Finding the biaxial strain in the (010) plane that gives Sn4Se5S3 (Cm) a desired minimum direct gap

Calculations with LDA in GPAW 26.7.0 are used to determine the biaxial strain in the (010) plane at which Sn4Se5S3 (Cm) reaches a minimum direct gap of 0.24 eV, allowing a deviation of 0.01 eV. Structural relaxation had been performed earlier with r2SCAN, and the resulting crystal structures were used as they were. Calculations are available only at -2, -1, 0, +1 and +2 %, so the answer can be given only in terms of these settings.

A first calculation at 0 % gives a value of 0.28 eV. With the value too high and only one point available, it is unclear which way the setting should move, so a further run is made at -2 %, where the result is 0.34 eV.

A linear estimate based on the last two runs puts the target near +1.3 %. Since the closest setting available is +1 %, the run is made there, with a result of 0.24 eV. This falls within the tolerance around the target of 0.24 eV, so the search closes after three runs.

Taken together, the runs of this section appear in the following table in chronological order.

```json
[
  {"strain (%)": 0, "minimum direct gap (eV)": 0.28},
  {"strain (%)": -2, "minimum direct gap (eV)": 0.34},
  {"strain (%)": 1, "minimum direct gap (eV)": 0.24}
]
```